This workflow looks for the biaxial strain in the (0001) plane that brings the volume per atom of Al7As6P (R3m) to 22.54 Å³, with a tolerance of 0.05 Å³. The calculations use PBEsol in VASP. No run can be made at settings other than -1, 0, +1 and +2 %.

Starting at -1 %, the calculation returns 22.23 Å³. The current result is too low. Since stretching a crystal usually gives it more volume, the next setting is chosen on the side that corrects this, which is +1 %. It gives 22.88 Å³. A linear estimate from the last two results places the target near 0.0 %. The next run is therefore at 0 %, the closest setting available, and it gives 22.55 Å³. This result is within the tolerance, so the search ends here.